Locating a desired value of band gap among crystals of space group P3m1 that contain sulfur

Among 8 crystals of space group P3m1 that contain sulfur, a crystal with a band gap of 0.91 eV, within 0.05 eV, was sought by calculating the band gap of one candidate after another with revTPSS in VASP. The crystal structures used in these calculations had previously been relaxed with r2SCAN.

The candidates are listed below together with their known mean atomic masses.

```
candidate    mean atomic mass (u)
Hg4Se3S                    133.92
Zn2Cd4Se3S3                 76.12
Mg2Cd4Se3S3                 69.28
Cd2Hg2SeS3                 100.14
Cd4Hg2Se3S3                 98.66
Cd5HgTe3S3                 103.47
Mn2Cd4Se3S3                 74.38
Cd4Pb2Se3S3                 99.76
```

The choice was guided by earlier results for crystals of space group P3m1 that contain sulfur, in which a higher mean atomic mass usually accompanied a smaller band gap.

Starting with Cd5HgTe3S3, the calculation gives a band gap of 0.00 eV.

Too low a value calls for a lower mean atomic mass, so Mg2Cd4Se3S3, with 69.28 u, follows and gives 1.29 eV.

According to a linear estimate, the target corresponds to a mean atomic mass of about 79.35 u. The candidate closest to this among those left is Zn2Cd4Se3S3 (76.12 u), with a result of 0.92 eV.

The calculation for Zn2Cd4Se3S3 yields 0.92 eV, in agreement with the target of 0.91 eV.